## Matching a target formation energy within a set of crystals of three elements

We want to find, among 10 crystals of three elements, one with a formation energy of −0.68 eV/atom (within 0.10 eV/atom). Each candidate is calculated in turn using PBEsol in Quantum ESPRESSO 7.5.

From earlier calculations, the mean nearest-neighbour distance of each candidate is already known:

```
candidate  structure  mean nearest-neighbour distance (Å)
Sc3GaO6           R3                                 2.01
HfSiO4        I4_1md                                 1.81
Al3NO3          R-3m                                 1.85
ScGa3O6        P-3m1                                 1.96
Si7GeSn2         R3m                                 2.40
VWO5            Amm2                                 1.87
InAgAu2         Pmm2                                 2.88
CoIrSi2       Pmn2_1                                 2.31
VSi5C6         P-4m2                                 1.89
MgZn2S3        I-4m2                                 2.34
```

To choose the next candidate, it helps that for crystals of three elements a larger mean nearest-neighbour distance has mostly gone with a higher formation energy in earlier results.

First up is Si7GeSn2, and its formation energy is 0.11 eV/atom. This is too high. Going to a smaller mean nearest-neighbour distance leads to CoIrSi2, at 2.31 Å, which gives −0.65 eV/atom. So this is the one, and the search ends after two runs.